At which share of Cs replaced by K does the mean nearest-neighbour distance of CsAu (CsCl type) come to 3.456 Å? The tolerance is 0.010 Å. Runs are done with AM05 in SIESTA 5.4.2. The choice is limited to 0, 25, 50, 75 and 100 %. Runs at other settings are not possible.

The first run is at 25 %. It gives 3.601 Å. This is too high. One run does not show which way to go, so a second run is made at 75 %. It gives 3.451 Å. This lies within the tolerance. The search ends.